### Locating the share of Os replaced by Co at which Os (hcp) reaches a target lattice parameter a

Os (hcp): the share of Os replaced by Co is sought at which the lattice parameter a equals 2.5323 Å within 0.0100 Å. Runs use PBEsol in GPAW. Runs are available only at 0, 16.7, 66.7, 83.3 and 100 %.

First run, at 83.3 %: 2.4986 Å. This is below the target. To find which way to go, a second run follows at 66.7 %. It gives 2.5284 Å. This meets the target of 2.5323 Å within tolerance, so no further runs are needed.